The change in volume per atom of ZnSn3O4 (P4mm) should come to −4.87 %, within 0.40 %. The pressure that achieves this is sought with r2SCAN+rVV10 in the unnamed code. The available settings are 1.5, 3, 4.5 and 6 GPa, and nothing in between can be run.

Starting at 6 GPa yields −12.67 %. Already at an end of the range, the first run gave a value that is too low. That leaves settings on one side only. Next is 3 GPa, which gives −8.02 %. Drawing a straight line through the last two results puts the target at about 1.0 GPa. The run at 1.5 GPa, the nearest setting, gives −4.78 %. Close enough to −4.87 %. The search stops after three runs.